Which of 12 crystals that contain indium had a volume per atom of 15.733 Å³, within 0.600 Å³? To find out, we calculated the volume per atom of one candidate at a time, using MACE-MPA-0 in MACE 0.3.16.

Before starting, we collected the known mean atomic mass of each candidate in a table.

| candidate | structure | mean atomic mass (u) |
|---|---|---|
| LiLa2ZnIn2 | P-6m2 | 96.63 |
| In2GeTe2S2 | I-4m2 | 88.80 |
| GaInN2 | P3m1 | 53.14 |
| InNiCuAg | P4/mmm | 86.23 |
| Y2Al5In | I4/mmm | 53.44 |
| Sr2In2O5 | Ima2 | 53.88 |
| LiInO2 | P4/mmm | 38.44 |
| GaInO3 | Pnma | 46.51 |
| LaInRh2Sn | I4mm | 115.65 |
| Ti6AlInN2 | P4/mmm | 45.70 |
| Al5InPN5 | P3m1 | 29.23 |
| YSc2In2N5 | Imm2 | 47.85 |

We used a trend seen in earlier results for crystals that contain indium: those with a higher mean atomic mass mostly had a larger volume per atom. This guided which candidate we picked. The first candidate was In2GeTe2S2, and its volume per atom came out as 26.604 Å³. The result was above the target. We therefore picked LiInO2, with a lower mean atomic mass of 38.44 u, and got 10.643 Å³. A straight line through the last two results put the target at a mean atomic mass of about 54.50 u. Of the candidates left, Sr2In2O5 came nearest (53.88 u), and it gave 16.164 Å³. This was the crystal we had been looking for, so the search stopped here.